### Biaxial strain in the (001) plane and the volume per atom of FeCoNiPd (P2/m): locating a target value

The task is to find the biaxial strain in the (001) plane at which FeCoNiPd (P2/m) has a volume per atom of 11.944 Å³. A deviation of 0.020 Å³ is allowed. Each run is a calculation with PBEsol, done in VASP. A calculation is possible at -0.5, 0, +0.5 and +1 %, but at no other setting.

First, a run at 0 %. This gives 11.815 Å³. The value so far is too low. We know that stretching a crystal usually gives it more volume. So the next setting is +0.5 %, on the side this points to. It gives 11.897 Å³. By a linear estimate, the target is reached at about +0.79 %. We take +1 %, the nearest setting. The run gives 11.980 Å³. No setting meets the tolerance. The target 11.944 Å³ falls between the results for +0.5 % and +1 %, which are neighbouring settings. The closer of the two is +1 %. It gives 11.980 Å³. A linear estimate puts the target at about +0.78 %.